## Tuning the energy above the undeformed crystal of ZnS (wurtzite) through the isotropic strain

Using r2SCAN in the unnamed plane-wave code, we search for the isotropic strain that gives ZnS (wurtzite) an energy above the undeformed crystal of 7 meV/atom, within 1 meV/atom. The choice is limited to -2.71, -2.62, -1.69 and −1.24 %, because runs were possible only at these settings.

A first run at −2.62 % results in 32 meV/atom.

Up to this point the value was too high. It is known that the energy rises as the crystal is deformed further, so the search moved to −1.69 % and obtained 13 meV/atom.

The value approached the target but did not reach it, so −1.24 % is tried next and gives 7 meV/atom.

With 7 meV/atom at −1.24 %, the target is met after three runs.

The table below lists all runs described above, in the order in which they were made.

```
strain (%),energy above the undeformed crystal (meV/atom)
-2.62,32
-1.69,13
-1.24,7
```